## Search among crystals of space group P4/mmm for a wanted net spin moment per atom

We searched 10 crystals of space group P4/mmm for one with a net spin moment per atom of 0.4 μB, within 0.1 μB, calculating the net spin moment per atom of each candidate in turn with OFR2 in VASP 6.6.1. The calculations started from crystal structures that had been relaxed with r2SCAN.

Earlier calculations had given the density of states near the Fermi level for every candidate. The values were as follows.

| candidate | DOS within 0.2 eV of the Fermi level (states/eV per atom) |
|---|---|
| CaYFe2O5 | 0.39 |
| BaYFe2O5 | 0.43 |
| AlCo5Si4 | 0.38 |
| Ba2TiRuO6 | 0.34 |
| TaFePb2O6 | 0.25 |
| TaRuPb2O6 | 0.25 |
| Ca2Cr2O5 | 0.51 |
| Mn5AlSi4 | 0.49 |
| SrYFe2O5 | 0.42 |
| Cr5AlSi4 | 0.66 |

Earlier results for crystals of space group P4/mmm showed that those with a higher density of states near the Fermi level mostly had a larger net spin moment per atom, and this guided the choice of candidates.

BaYFe2O5 was taken first, and its net spin moment per atom came out at 0.9 μB. With the result too high, we chose TaFePb2O6, whose density of states near the Fermi level of 0.25 states/eV per atom was lower. Its calculation gave 0.4 μB. This crystal met the requirement, and no further candidates were checked.